### Strain along [110] under uniaxial stress needed for a chosen mean nearest-neighbour distance in ScN (rock salt)

This search uses PBE in VASP to find out at which strain along [110] under uniaxial stress the mean nearest-neighbour distance of ScN (rock salt) comes to 2.239 Å, within 0.002 Å. Runs can be done only at -2.4, -1.6, -0.8 and 0 %, and at no other settings.

At 0 %, the first result is 2.259 Å. So far the result is too high, and stretching a crystal usually moves its atoms apart. That points to -0.8 %, and the run there gives 2.251 Å.

Since the last step helped but fell short, we continue to -1.6 %. The result is 2.244 Å. A linear estimate from the last two runs points to about -2.17 %. The closest setting we can use is -2.4 %, and it gives 2.236 Å. None of the available settings works. Results for -2.4 % and -1.6 % lie on either side of 2.239 Å, and there is no setting in between. Of the two, -2.4 % is closer at 2.236 Å, and a straight-line estimate reaches 2.239 Å at about -2.10 %.

For reference, the runs described so far are collected below in the order in which they were made.

| strain (%) | mean nearest-neighbour distance (Å) |
|---|---|
| 0 | 2.259 |
| -0.8 | 2.251 |
| -1.6 | 2.244 |
| -2.4 | 2.236 |